**Finding the shear strain between [11-20] and [1-100] that gives GaAs (wurtzite) a chosen mean nearest-neighbour distance**

We want the shear strain between [11-20] and [1-100] that brings the mean nearest-neighbour distance of GaAs (wurtzite) to 2.441 Å. A deviation of up to 0.001 Å is accepted. The runs use PBEsol, in GPAW. Only a fixed set of settings is allowed: 0, +2.25, +4.5 and +6.75 %.

The first run is at 0 %. It gives 2.461 Å.
Starting at an extreme setting gave a value that was too high. Only one direction is now open. The next run uses +4.5 % and returns 2.447 Å.
A straight line through the last two runs reaches the target at about +6.4 %. The nearest setting available is +6.75 %. It gives 2.441 Å.
This is within the tolerance, so the search ends.